Ta2C (CdI2 type): setting the maximum zone-centre phonon frequency without LO shift with the biaxial strain in the (0001) plane

At what biaxial strain in the (0001) plane does the maximum zone-centre phonon frequency without LO shift of Ta2C (CdI2 type) come to 646.2 cm⁻¹, within 3.0 cm⁻¹? Calculations with PBE in CP2K answer this. The available settings are limited to -2, -1, 0, +1 and +2 %.

Starting at +2 %, the result is 617.8 cm⁻¹.

The value from the first run, made at one end of the range of settings, is too low. The remaining candidates all lie on one side of it. Taking 0 % next, we get 647.2 cm⁻¹.

This is close enough to the target, and no further runs are needed.

To hit 646.2 cm⁻¹ exactly, interpolation between the runs suggests a setting of about +0.07 %.